BaTiO3 (I4/m): finding the biaxial strain in the (001) plane that gives the wanted volume per atom

At what biaxial strain in the (001) plane does the volume per atom of BaTiO3 (I4/m) reach 15.286 Å³, within 0.040 Å³? We answer this with r2SCAN calculations in VASP. The calculations can be done at -2, -1, 0, +1 and +2 %. No other settings are available.

The first try is at -2 %, and it gives 14.879 Å³. With the value too low, we look to what we know: stretching a crystal usually gives it more volume. This points to -1 %, which gives 15.073 Å³.

A straight line through the last two points meets the target at roughly +0.1 %. So we try 0 % next. The result is 15.266 Å³. That falls within the tolerance. We are done after three runs.